## The ionisation energy of films with (010) faces compared with a target value

Among 10 films with (010) faces, the question is which has an ionisation energy of 8.28 eV, within 0.20 eV. To answer it, candidates are calculated in turn with HSE06@PBE in GPAW. Before these calculations, the structures had been relaxed with another method, PBEsol.

Previous calculations provide the band gap of each candidate. They are listed in the table below.

```
candidate        crystal structure    film  band gap (eV)
ZrGeO4(010)                   Cmmm  13.4 Å            3.1
RbBSe3(010)                 P2_1/c   6.1 Å            2.8
SrF2(010)                     Pnma   7.5 Å            8.1
AlGaInAs3(010)                  Cm   8.2 Å            1.7
Na2CdCl4(010)                 Pbam  17.7 Å            5.2
MgSnO2(010)                 P2_1/m   3.6 Å            2.8
RbTlTe(010)                   Pnma   7.7 Å            1.6
ZnSiS3(010)                     Cc  11.1 Å            2.8
Ga2InP3(010)                  Imm2  17.7 Å            1.5
Li3Al2GaO6(010)               C2/m   4.3 Å            4.1
```

Within films with (010) faces, the ionisation energy has mostly been higher where the band gap is larger, according to earlier results. This rule, limited to films with (010) faces, steers the choice of candidates.

1. We begin with AlGaInAs3(010). Its ionisation energy comes out as 5.45 eV.
2. The value is too low. A larger band gap should help, so Na2CdCl4(010) (5.2 eV) is next. Its result is 8.14 eV.

The search ends with Na2CdCl4(010), whose value of 8.14 eV meets the target of 8.28 eV. It took two runs.